Which of 14 crystals of space group P3m1 has a minimum direct gap of 2.54 eV, within 0.10 eV? To find out, the minimum direct gap was calculated for one candidate after another with PBEsol in VASP 6.6.1.

Values of the mean nearest-neighbour distance from earlier calculations are available for all the candidates and are listed in the table.

<table>
<tr><th>candidate</th><th>mean nearest-neighbour distance (Å)</th></tr>
<tr><td>YAl7N8</td><td>1.9160</td></tr>
<tr><td>Cd3HgSeS3</td><td>2.5456</td></tr>
<tr><td>ZnPb4TeSe4</td><td>2.7955</td></tr>
<tr><td>LuCuBrN</td><td>2.1198</td></tr>
<tr><td>ScB3N4</td><td>1.6193</td></tr>
<tr><td>Sc3In2BN6</td><td>2.1779</td></tr>
<tr><td>ZrSi3O8</td><td>1.6417</td></tr>
<tr><td>LuAl3N4</td><td>1.9244</td></tr>
<tr><td>MgZn2TeS2</td><td>2.4115</td></tr>
<tr><td>GeC5</td><td>1.5906</td></tr>
<tr><td>Ba3SrTaNbS9</td><td>2.5795</td></tr>
<tr><td>ScAlSb2</td><td>2.7123</td></tr>
<tr><td>Mg6Cd2Se3S5</td><td>2.4825</td></tr>
<tr><td>Mg3Te2S</td><td>2.6113</td></tr>
</table>

Among crystals of space group P3m1, previous results show that the minimum direct gap is mostly smaller where the mean nearest-neighbour distance is larger, so the choice was guided by the mean nearest-neighbour distance.

I began with ScB3N4, which gives 1.86 eV.

The result falls short of the target, so GeC5 was chosen for its smaller mean nearest-neighbour distance (1.5906 Å). It gives 2.48 eV.

As this falls within the tolerance, this crystal is the one sought, and no further crystals were examined.